## Searching crystals of two elements for a target minimum direct gap

Calculations with PBE0@PBE in GPAW 26.7.0, performed for one candidate at a time, were used to find which of 13 crystals of two elements has a minimum direct gap of 5.23 eV, within 0.30 eV. Each structure had been relaxed with PBE before the present calculations. Known values of the mean atomic mass for all candidates are given in the following table.

```
candidate,mean atomic mass (u)
Si5Ge3 (P-43m),44.79
SiO2 (Cc),20.03
SiO2 (P2_13),20.03
Si7Sn (P-43m),39.41
Ga2O3 (Cmcm),37.49
SiGe (C2/c),50.36
NaF (rock salt),20.99
KI (CsCl type),83.00
ZnF2 (rutile),34.46
GeO2 (rutile),34.88
Y2O3 (P2_1/m),45.16
SiC (zinc blende),20.05
Nb2O5 (Cmmm),37.97
```

Earlier results for crystals of two elements show that those with a higher mean atomic mass mostly have a smaller minimum direct gap, and this trend guided the choice of candidates. Starting with NaF, we obtain a minimum direct gap of 9.02 eV. Being too high, the value calls for a higher mean atomic mass. For Y2O3, with 45.16 u, the result is 5.34 eV. Accordingly, this is the crystal being sought, found after two runs.